**Selecting from films that contain selenium by ionisation energy**

The question is which of 16 films that contain selenium comes within 0.05 eV of an ionisation energy of 4.39 eV. Calculations with PBE in the unnamed plane-wave code check one candidate at a time.

Each candidate already has a calculated mean nearest-neighbour distance. The values are these:

| candidate | crystal structure | film | mean nearest-neighbour distance (Å) |
|---|---|---|---|
| K6Au6Ge3Se8S4(010) | – | 10 Å, S at the surface | 2.57 |
| HgSe(110) | zinc blende | 4.4 Å | 2.61 |
| ZnCdTeSe(11-20) | R3m | 19.7 Å | 2.56 |
| SnPb2Te2Se(10-10) | P-3m1 | 11.8 Å | 3.02 |
| Zn3CdSe2S2(11-20) | P3m1 | 6.0 Å | 2.38 |
| Mg6Te2SeS3(10-10) | P31m | 12.8 Å | 2.50 |
| SnSeS(110) | Imma | 8.1 Å | 2.59 |
| KSbSe2(001) | P2/c | 12.5 Å | 2.76 |
| Pb5Se3S2(110) | C2/m | 8.2 Å | 2.78 |
| Cd5Se4S(100) | Imm2 | 8.7 Å | 2.59 |
| MgSe(110) | rock salt | 7.8 Å | 2.58 |
| Mg3HgSeS3(11-20) | P3m1 | 6.2 Å | 2.44 |
| CdSnTeSe(11-20) | R3m | 4.3 Å | 2.69 |
| MgZnSe2(11-20) | P3m1 | 10.4 Å | 2.48 |
| Mg2Hg2SeS3(11-20) | R3m | 8.4 Å | 2.46 |
| AlCuSe2(110) | I-42d | 8.0 Å | 2.37 |

Earlier results for films that contain selenium show a trend: as the mean nearest-neighbour distance grows, the ionisation energy mostly falls. This trend steers the choice of the next candidate.

The candidate MgSe(110) goes first and gives 5.14 eV. The value is too high. Next comes Pb5Se3S2(110), with a larger mean nearest-neighbour distance of 2.78 Å, and it gives 4.68 eV. Since the value is too high, we choose SnPb2Te2Se(10-10), whose mean nearest-neighbour distance is larger at 3.02 Å. Its result is 4.42 eV. This crystal is the one the search looks for, and the search ends after three runs.